We searched 11 crystals that contain titanium for a Young's modulus of 353 GPa (within 10 GPa). The Young's modulus of each candidate was computed in turn with PET-OMat-S in UPET 0.3.1.

For reference, the table below lists the mean nearest-neighbour distance of each candidate, taken from earlier calculations.

<table>
<tr><th>candidate</th><th>structure</th><th>mean nearest-neighbour distance (Å)</th></tr>
<tr><td>TiWTe8</td><td>P422</td><td>2.8514</td></tr>
<tr><td>TiPdTe4</td><td>P-3m1</td><td>2.7518</td></tr>
<tr><td>CaTiCuH6</td><td>F-43m</td><td>1.8827</td></tr>
<tr><td>Ti2AlCu</td><td>Pmmm</td><td>2.6152</td></tr>
<tr><td>TiNiSi</td><td>P-62m</td><td>2.4249</td></tr>
<tr><td>TiNiSi2</td><td>P4/mmm</td><td>2.5976</td></tr>
<tr><td>Ti2V2Si3Ge</td><td>Fmm2</td><td>2.5902</td></tr>
<tr><td>Hf2TiMoC4</td><td>C2/m</td><td>2.2203</td></tr>
<tr><td>ZrHf2TiC2N2</td><td>P3m1</td><td>2.2547</td></tr>
<tr><td>TiSiO4</td><td>Cmmm</td><td>1.8398</td></tr>
<tr><td>Ti8CN3</td><td>Cmmm</td><td>2.0841</td></tr>
</table>

In earlier results for crystals that contain titanium, candidates with a larger mean nearest-neighbour distance mostly had a lower Young's modulus, so we let the mean nearest-neighbour distance steer the search. Calculating ZrHf2TiC2N2 first, we find a Young's modulus of 327 GPa. Being below the target, this calls for a candidate with a smaller mean nearest-neighbour distance. Ti8CN3, at 2.0841 Å, gives 300 GPa. The rule of thumb fails for Ti8CN3, whose result moved away from the target. The mean nearest-neighbour distance is clearly not all that counts, but we keep going. To bring the result up, we pick a crystal with a smaller mean nearest-neighbour distance, namely CaTiCuH6 (1.8827 Å), and obtain 64 GPa. Contrary to the rule of thumb, CaTiCuH6 takes us further from the target. The mean nearest-neighbour distance evidently does not decide everything, and the search goes on. To bring the result up, we pick a crystal with a smaller mean nearest-neighbour distance, namely TiSiO4 (1.8398 Å), and obtain 358 GPa. This is close enough to 353 GPa to satisfy the tolerance, and we take this crystal as the result.